Our task is to find, among 13 crystals that contain sulfur, a crystal with a volume per atom of 19.23 Å³, within 0.30 Å³. Each candidate is calculated in turn with r2SCAN+rVV10, using VASP. As a guide, the following table gives the known mean atomic mass of each candidate.

| candidate | mean atomic mass (u) |
|---|---|
| LiNbS3 (P4mm) | 39.21 |
| HfTeS (P-6m2) | 112.72 |
| CdPbS2 (Cm) | 95.93 |
| FePS3 (C2/m) | 36.60 |
| W4Se7S (P3m1) | 110.02 |
| In4Se3S (P3m1) | 91.03 |
| PtSnS4 (P3m1) | 73.67 |
| MgCd2S3 (Immm) | 57.55 |
| ZrNbMo4S12 (Cm) | 52.93 |
| Ge4TeSe2S (Pm) | 76.02 |
| ReSnSe2S2 (P3m1) | 87.83 |
| Be4SeS3 (P-43m) | 26.40 |
| TiMoTe2S2 (P-6m2) | 77.19 |

Among crystals that contain sulfur, a higher mean atomic mass has mostly gone together with a larger volume per atom in earlier results. We use this trend to decide which candidate to try next.

Beginning with ZrNbMo4S12, we find a volume per atom of 18.78 Å³. As the last result is too low, we pick MgCd2S3, whose mean atomic mass of 57.55 u is higher, and find 19.29 Å³. With this result inside the tolerance, we have found the crystal we were looking for.